For NbCr2WN2 (P4/nmm), the biaxial strain in the (100) plane required to bring the mean nearest-neighbour distance to 2.086 Å, within 0.002 Å, was established by a series of r2SCAN calculations with the unnamed code. Runs can be performed only at the settings -1.5, -0.75, 0, +0.75 and +1.5 %, and no intermediate values are accessible.

The first calculation, performed at -1.5 %, yielded 2.052 Å.

The value obtained so far was too low. Since stretching a crystal usually moves its atoms apart, the search moved to 0 %, which gave 2.070 Å.

The target is reached at about +1.33 % according to a straight line through the last two results. At +1.5 %, the closest available setting, 2.086 Å was found.

This is within the tolerance, and the search was therefore ended.